Among 14 crystals that contain zinc, which has a bulk modulus of 111.96 GPa, within 2.00 GPa? To find out, we calculated the bulk modulus of one candidate at a time with rigid-ion Morse in LAMMPS.

Earlier calculations give the volume per atom of every candidate. These values are collected in the table below.

| candidate | structure | volume per atom (Å³) |
|---|---|---|
| Mg3ZnO4 | P3m1 | 11.953 |
| Zn4Si2GeSnO12 | R3 | 9.855 |
| TiZn2SiO6 | P4/mmm | 10.137 |
| Zn5NiO6 | P3m1 | 11.663 |
| TiZn2Ni2SiO8 | Imm2 | 10.017 |
| Mg2Zn2GeSn3O12 | R3 | 10.951 |
| Mg3Zn2O5 | R-3m | 9.334 |
| Zn5CoO6 | Cm | 11.684 |
| MnZnO2 | P3m1 | 12.703 |
| Sc2ZnO4 | spinel | 11.845 |
| Sc2ZnO4 | R3m | 12.393 |
| MgZn5O6 | C2 | 11.731 |
| CaZnSn2O6 | R3 | 12.265 |
| Mg2Zn3O5 | R3m | 11.833 |

The choice is guided by earlier results for crystals that contain zinc: those with a larger volume per atom mostly have a lower bulk modulus. A first calculation for Mg2Zn3O5 gives 138.53 GPa. This is above the target, so we turned to MnZnO2, whose volume per atom of 12.703 Å³ is larger. Its result is 112.74 GPa. With this result, the crystal is identified after two runs.